## Locating the biaxial strain in the (111) plane that sets the Fermi velocity of CuPd (CsCl type)

The aim was to find the biaxial strain in the (111) plane that brings the Fermi velocity of CuPd (CsCl type) to 3.363 ×10⁵ m/s, within 0.008 ×10⁵ m/s. The calculations used SCAN in VASP. Calculations are available only at -1.5, -1, -0.5 and 0 %.

The first run, at 0 %, gave 3.281 ×10⁵ m/s. Starting at the limit of the range, the first run gave too low a value. The remaining settings all lie on one side of it. Of these, -1 % comes next. Its run gives 3.361 ×10⁵ m/s. This lies within the tolerance of the target value. No further runs are needed.